At which share of Te replaced by S does the lattice parameter b of Bi2Sb2Te5Se (single layer) come to 6.967 Å, to within 0.030 Å? This question is addressed through PBE calculations carried out in the unnamed code. It should be noted that results can be obtained only at 0, 20, 60, 80 and 100 %.

The initial run was made at 60 % and produced 7.131 Å. This value is too high, and a single run does not show in which direction to proceed. A second run was therefore made at 80 %, giving 7.069 Å.

The last step went in the right direction but not far enough, so the next run was made further on, at 100 %. It gave 6.955 Å. The search is therefore complete, having required three runs in total. If the runs are interpolated, 6.967 Å exactly is expected at approximately 97.9 %.